### Which biaxial strain in the (110) plane gives the target mean nearest-neighbour distance for Ba3TiO5 (I4/mcm)

The question was at which biaxial strain in the (110) plane the mean nearest-neighbour distance of Ba3TiO5 (I4/mcm) reached 2.239 Å, within 0.001 Å. I answered it with calculations using PBE in VASP. Runs were possible at -1, -0.5, 0, +0.5 and +1 % and at no other settings.

Starting at +0.5 %, I got 2.247 Å. Since stretching a crystal usually moves its atoms apart and the current value was too high, the next run went to -0.5 %. That run gave 2.239 Å. The result was within the tolerance, which ended the search after two runs.